The question here is at which strain along [001] under uniaxial stress the c-axis lattice thermal conductivity at 300 K of ScNiSb (half-Heusler) reaches 16.3 W/(m K), within 0.1 W/(m K), and we answer it with PET-OMat-S+D3(BJ) calculations in UPET 0.3.1. Keep in mind, though, that runs are possible at -2.4, -1.2, +1.2 and +2.4 % and nowhere in between.

Our opening run at +2.4 % yields 12.2 W/(m K). An extreme setting was tried first, and its value is too low. The search therefore moves to the remaining side, starting with −1.2 %, which yields 16.4 W/(m K). That is close enough, and with two runs made the search is finished. Between the runs, an interpolation puts the exact value of 16.3 W/(m K) at about −1.11 %.